Biaxial strain in the (001) plane needed to reach a target density for In8As5P3 (Pm)

For In8As5P3 (Pm), runs with PBEsol in VASP search for the biaxial strain in the (001) plane that brings the density to 5.364 g/cm³, within 0.010 g/cm³. Sampling is restricted to -2, -1, 0, +1 and +2 %, with nothing in between.

With 0 % as the starting point, the value is 5.295 g/cm³. It is known that stretching a crystal usually lowers its density. With the current value too low, that points to −1 %, and the run there gives 5.368 g/cm³. The target of 5.364 g/cm³ is met within the tolerance, and the search is complete after two runs.